Calculations with PBEsol in the unnamed plane-wave code were used to determine the share of Zr replaced by Hf at which Zr2SiC (Pmc2_1) attains a density of 6.66 g/cm³, within 0.30 g/cm³. Only the settings 0, 25, 50, 75 and 100 % are accessible in the present set of runs.

The first run, at 50 %, gives 9.13 g/cm³. This is too high. Since one run does not show which direction to take, a second run was made at 0 %, giving 6.45 g/cm³. No further settings were tried, as this value falls within the tolerance. The search thus required two runs. By interpolation between the calculated points, 6.66 g/cm³ is attained at about 3.9 %.